# Setting the density of AlGa5Sb6 (Cm) by share of Sb replaced by P

Which share of Sb replaced by P gives AlGa5Sb6 (Cm) a density of 5.29 g/cm³? A deviation of up to 0.06 g/cm³ is accepted. The density is calculated with PET-MAD-S 1.6 in UPET. Calculations can be done for 0, 16.7, 50, 83.3 and 100 % and for no other setting.

We start at 100 % and get 3.83 g/cm³. The result is too low, and the first run sat at the edge of the range. So only one direction is left. Running 50 % gives 4.75 g/cm³. The linear estimate from the last two runs is about 21 %. We take 16.7 %, the nearest available, and obtain 5.12 g/cm³. A straight line through the last two runs reaches the target near 1 %. The nearest available setting is 0 %, which gives 5.28 g/cm³. This is within the tolerance. The search ends.